Searching crystals that contain lithium for the desired band gap

Among 9 crystals that contain lithium, the one with a band gap of 5.20 eV, within 0.10 eV, was sought by calculating one candidate after another with RPBE+D3 in VASP. The following table gives the known mean atomic mass of each candidate.

```
candidate	mean atomic mass (u)
LiF (rock salt)	13
Li2BrCl (P4/mmm)	32
LiI (NiAs type)	67
LiCl (rock salt)	21
LiBr (rock salt)	43
LiSnP (P4/nmm)	52
LiBr (zinc blende)	43
Li2Se (antifluorite)	31
LiBr (NiAs type)	43
```

The choice of candidates was guided by a trend seen earlier for crystals that contain lithium: where the mean atomic mass is higher, the band gap is mostly smaller.

Li2BrCl is taken first, and its band gap comes to 5.73 eV. The value is too high, which points to a crystal with a higher mean atomic mass, and LiBr (rock salt), whose mean atomic mass is 43 u, yields 5.17 eV. This crystal meets the target within the tolerance and ends the search.